Among 15 chlorine-doped crystals, we look for one with a change in volume per atom of 5.1 %, to within 0.2 %. Each candidate is calculated in turn with MACE-MPA-0, using MACE. The table below gives the distance to the site's neighbours of the candidates, as found in earlier calculations.

```
candidate   crystal structure                      defect  mean distance to neighbours (Å)
Zr3O                     R-3c  Cl-doped, cell of 32 atoms                           2.4698
Cs2SnI6                 Fm-3m  Cl-doped, cell of 36 atoms                           2.5085
MgZnO2                   P3m1  Cl-doped, cell of 36 atoms                           2.4510
Hf2CN                  P4/mmm  Cl-doped, cell of 32 atoms                           2.4677
Zr4O                      R-3  Cl-doped, cell of 30 atoms                           2.4594
BaSr2Ti3O9              P-3m1  Cl-doped, cell of 30 atoms                           2.4167
Ga2CuAsSe2              I-4m2  Cl-doped, cell of 30 atoms                           2.8132
LiScS2                   R-3m  Cl-doped, cell of 28 atoms                           2.7811
Mg3Se2S                  P3m1  Cl-doped, cell of 24 atoms                           2.7883
PbO2                   rutile  Cl-doped, cell of 24 atoms                           2.6363
TiRu3O8                  Cmmm  Cl-doped, cell of 24 atoms                           2.2537
In2Ag2Se3S                 C2  Cl-doped, cell of 32 atoms                           3.0248
MgZn5O6                  P3m1  Cl-doped, cell of 36 atoms                           2.4354
CdCuAgSiS4                I-4  Cl-doped, cell of 32 atoms                           2.8973
Cd4TeSe3               P4/mmm  Cl-doped, cell of 32 atoms                           2.9748
```

For chlorine-doped crystals, earlier results suggest that where the distance to the site's neighbours is larger, the change in volume per atom is mostly smaller. That points us toward the next candidate.

First we calculate Cl-doped In2Ag2Se3S and obtain 1.9 %.

Since the value is too low, we pick a candidate with a smaller distance to the site's neighbours. That is Cl-doped PbO2, at 2.6363 Å, which yields 5.2 %.

The search is complete after two runs, since this crystal meets the requirement.